Which of 16 films with (100) faces has a density of states near the Fermi level of 0.419 states/eV per atom, within 0.050 states/eV per atom, is determined by calculating the density of states near the Fermi level for one candidate at a time with PBE in Quantum ESPRESSO. Values of mean nearest-neighbour distance from earlier calculations are available for all candidates. They are given below.

| candidate | crystal structure | film | mean nearest-neighbour distance (Å) |
|---|---|---|---|
| TaNiSi2(100) | Pmn2_1 | 8.2 Å | 2.399 |
| NbW2(100) | Fmmm | 8.0 Å | 2.611 |
| Y3CuAg(100) | – | 8 Å, Cu at the surface | 2.890 |
| Ti4O5(100) | I4/m | 13.3 Å | 2.013 |
| PtMo(100) | Pmma | 4.5 Å | 2.619 |
| Zr2Ti2NbN5(100) | C2/m | 4.5 Å | 2.025 |
| MnMo(100) | Cmmm | 6.2 Å | 2.540 |
| Hf4N3(100) | I4/mmm | 9.1 Å | 2.207 |
| SnBi(100) | I-4m2 | 12.4 Å | 3.130 |
| MnCoAs2(100) | Pmn2_1 | 6.9 Å | 2.335 |
| Hf3NbN4(100) | C2/m | 10.4 Å | 2.154 |
| Ni3PdPt(100) | – | 8 Å, Pd at the surface | 2.545 |
| PdIr2(100) | I4/mmm | 5.5 Å | 2.634 |
| TiGaSb(100) | Fdd2 | 5.3 Å | 2.635 |
| IrSi(100) | Pnma | 5.6 Å | 2.357 |
| TiGa3(100) | I4/mmm | 7.6 Å | 2.709 |

Among films with (100) faces, a larger mean nearest-neighbour distance has mostly gone with a higher density of states near the Fermi level in earlier results. The choice of candidate is guided by this. Calculation of the first candidate, TiGaSb(100), yields 0.834 states/eV per atom. As the last value lies above the target, IrSi(100), with a smaller mean nearest-neighbour distance of 2.357 Å, follows. It yields 0.829 states/eV per atom. A smaller mean nearest-neighbour distance is sought because the last value is too high. The candidate Zr2Ti2NbN5(100) (2.025 Å) is taken and gives 0.565 states/eV per atom. With the result too high, Ti4O5(100) is calculated next, as its mean nearest-neighbour distance of 2.013 Å is smaller. The value obtained is 0.452 states/eV per atom. This result is close enough to 0.419 states/eV per atom, and the crystal is taken as the one sought. In total, four runs were made.